**The pressure at which AuSbS2 (C2/m) reaches a target lattice parameter a**

This section looks at the lattice parameter a of AuSbS2 (C2/m). We look for the pressure where it equals 6.8942 Å, within 0.0040 Å. All runs use PET-MAD-S 1.6 in UPET. Only the following settings are possible for the runs: 0, 0.5, 1 and 1.5 GPa.

We begin with a run at 0 GPa. It gives 6.9204 Å. The value so far is too high. We know that pressure usually shortens the lattice parameters. So the next run used 1 GPa. It gave 6.8659 Å. A straight line through the last two runs reaches the target at about 0.48 GPa. The nearest setting we can use is 0.5 GPa. It gives 6.8929 Å. With 0.5 GPa we get 6.8929 Å, which meets the target. The search is finished after three runs.